Finding a target maximum zone-centre phonon frequency without LO shift among crystals that contain hafnium

Calculations with PBE in VASP 6.6.1, one candidate at a time, should find which of 11 crystals that contain hafnium has a maximum zone-centre phonon frequency without LO shift of 793 cm⁻¹ within 20 cm⁻¹.

We know the volume per atom of each candidate from earlier calculations, and the table shows these values.

| candidate | structure | volume per atom (Å³) |
|---|---|---|
| Ca2ZrHfO6 | P4/mmm | 13.983 |
| SrHfTiPbO6 | F-43m | 13.267 |
| HfIn | CsCl type | 22.047 |
| Hf3SiO8 | C2/m | 11.431 |
| ZrHfTi2O8 | Cmm2 | 11.776 |
| HfTiC | Cmmm | 14.790 |
| Hf6C5 | C2/m | 13.713 |
| HfS2 | Pa-3 | 20.711 |
| HfSe2 | P2_1/c | 23.608 |
| ZrHfS4 | P2_1/m | 20.380 |
| HfSnO3 | cubic perovskite | 14.139 |

To choose among the candidates, the search uses what earlier results show for crystals that contain hafnium, namely that a larger volume per atom mostly comes with a lower maximum zone-centre phonon frequency without LO shift.

We begin with HfTiC and obtain 643 cm⁻¹. Too low, so we pick a crystal with a smaller volume per atom, namely Hf3SiO8 at 11.431 Å³. It yields 804 cm⁻¹. With this result, the search has found the crystal it needs.